To find the strain along [110] under uniaxial stress at which the mean nearest-neighbour distance of CaTiO3 (I4/mcm) comes to 2.0608 Å within 0.0003 Å, we ran MACE-MPA-0 calculations in MACE. Only the settings -1.5, -0.75, 0, +0.75 and +1.5 % were available for the runs.

A first run was made at -0.75 % and gave 2.0584 Å.

Because stretching a crystal usually moves its atoms apart and the last result was too low, the next setting followed directly: +0.75 %. Its run gave 2.0617 Å.

From a linear estimate through the last two runs, the target lay at about +0.34 %. We ran the nearest available setting, 0 %, and got 2.0609 Å.

That result met the target of 2.0608 Å, and no further runs were made.